We want the pressure at which SrWO4 (I4_1/a) has a change in volume per atom of -8.027 %, within 0.400 %. The calculations for this are done with PBEsol in GPAW 26.7.0. For this question, the runs are limited to 2.5, 5, 7.5 and 10 GPa. Other settings cannot be computed here.

We start at 2.5 GPa and get -3.201 %. Here is what we know so far: the first run used the end of the range, and its value is too high. The remaining settings all lie on one side of it. Trying 7.5 GPa next, we get -8.254 %. We have hit the target of -8.027 % closely enough, so no more runs are needed. In total the search took two runs.